The mean nearest-neighbour distance of MoC (WC type) is to be brought to 2.175 Å, within 0.001 Å, by adjusting the biaxial strain in the (0001) plane. Each setting is calculated with PBEsol using ABINIT. Calculations are available only at the following settings: -0.75, 0, +0.75 and +1.5 %.

At 0 %, the first run yields 2.182 Å. The next run uses -0.75 % and gives 2.175 Å. This choice follows from the value so far being too high, since stretching a crystal usually moves its atoms apart. As this falls within the tolerance, the search is complete.